The question is this. At which biaxial strain in the (001) plane does the mean nearest-neighbour distance of TiO2 (Fd-3m) reach 1.7961 Å, within 0.0006 Å? We answer it with calculations using PET-OMAD-S+D3(BJ) in UPET 0.3.1. The choice is restricted. Runs are possible at -1.5, 0, +1.5 and +3 %, and not at values in between.

A first calculation at 0 % gives 1.7993 Å. Here the result is too high. Since stretching a crystal usually moves its atoms apart, we can tell where to look rather than guess. The next run uses −1.5 %, and it yields 1.7958 Å. At −1.5 % we obtain 1.7958 Å, and the target is met. In total the search took two runs. If we interpolate between the runs, 1.7961 Å is reached exactly at roughly −1.37 %.